### Finding the biaxial strain in the (0001) plane that gives Ti2O3 (R-3c) its target volume per atom

At which biaxial strain in the (0001) plane does the volume per atom of Ti2O3 (R-3c) hit 10.43 Å³, within 0.02 Å³? We find out by running PBEsol calculations in VASP 6.6.1. We can run the calculations at 0, +1, +2 and +3 % and at no other settings.

Our first run is at +1 %. It comes out at 10.30 Å³. So far the result is too low. We know that stretching a crystal usually gives it more volume, so that points to +2 % as the next setting. It gives 10.39 Å³. Still short of the target after a step in the right direction, we continue to +3 %, which gives 10.48 Å³. Bottom line: no available setting meets the tolerance. The results for neighbours +2 % and +3 % sit on either side of 10.43 Å³. The nearer one is +2 %, at 10.39 Å³, and a straight-line fit between the two reaches the target at about +2.4 %.

Here is the full list of runs described above, in order:

\begin{tabular}{lr}
\hline
strain (\%) & volume per atom (Å³) \\
\hline
1 & 10.30 \\
2 & 10.39 \\
3 & 10.48 \\
\hline
\end{tabular}